Finding the pressure that gives Co3NiSi8 (Cmmm) a target mean nearest-neighbour distance

At what pressure does the mean nearest-neighbour distance of Co3NiSi8 (Cmmm) reach 2.2729 Å, within 0.0030 Å? We answer this with PET-MAD-S 1.6 calculations in UPET 0.3.1. Calculations can only be run at the following settings: 0, 4, 8 and 16 GPa.

The first run, at 0 GPa, gives 2.2893 Å. The value so far is too high. Since pressure usually brings the atoms closer together, the next run uses 4 GPa, which gives 2.2719 Å. That is within the tolerance of the target, so the search stops here. An interpolation puts exactly 2.2729 Å at about 3.77 GPa.